Selecting a crystal from crystals that contain nitrogen by its effective hole mass

I search 15 crystals that contain nitrogen for an effective hole mass of 0.75 mₑ, within 0.06 mₑ, calculating each candidate in turn with LDA in SIESTA. The crystal structures used here had been relaxed beforehand with PBEsol.

For each candidate, the band gap from earlier calculations is:

<table>
<tr><th>candidate</th><th>band gap (eV)</th></tr>
<tr><td>LiH2N (I-4)</td><td>3.14</td></tr>
<tr><td>Hf2Si3GeN8 (Cm)</td><td>1.78</td></tr>
<tr><td>Ga3In2N5 (R3m)</td><td>0.33</td></tr>
<tr><td>Al2Ga3BN6 (Cm)</td><td>3.19</td></tr>
<tr><td>Sc4AlInN6 (Pm)</td><td>0.77</td></tr>
<tr><td>B3P2N (Imm2)</td><td>0.69</td></tr>
<tr><td>Al2GaBN4 (I-42m)</td><td>3.04</td></tr>
<tr><td>Sc2AlGa3PN5 (P3)</td><td>2.23</td></tr>
<tr><td>Si3Ge3N8 (Imm2)</td><td>1.97</td></tr>
<tr><td>Y4GaN5 (R-3m)</td><td>0.43</td></tr>
<tr><td>In2BN3 (P6_3mc)</td><td>0.56</td></tr>
<tr><td>Ga5InN6 (R3)</td><td>1.50</td></tr>
<tr><td>Sc2AlN3 (R3)</td><td>1.25</td></tr>
<tr><td>Al5GaN6 (P31m)</td><td>3.97</td></tr>
<tr><td>YSc3Si6N8O6 (Cm)</td><td>2.39</td></tr>
</table>

Among crystals that contain nitrogen, a larger band gap has mostly gone with a larger effective hole mass in earlier results, and this guides my choice.

The search begins with Sc4AlInN6. Its effective hole mass is 0.62 mₑ. Since this falls short, the next candidate should have a larger band gap. I choose Sc2AlN3, at 1.25 eV, and get 0.46 mₑ. The rule of thumb fails for Sc2AlN3: its result is further from the target. So the band gap does not settle it, and I keep searching. Since the value was below the target, we chose a crystal with a larger band gap. The choice was Ga5InN6, at 1.50 eV, which gave 0.40 mₑ. The result for Ga5InN6 moved away from the target, against the rule of thumb, so the band gap is not all that counts. I continue the search. We are below the target. Next is Si3Ge3N8, with a larger band gap of 1.97 eV. Its result is 0.74 mₑ. With this crystal the search is complete after four runs.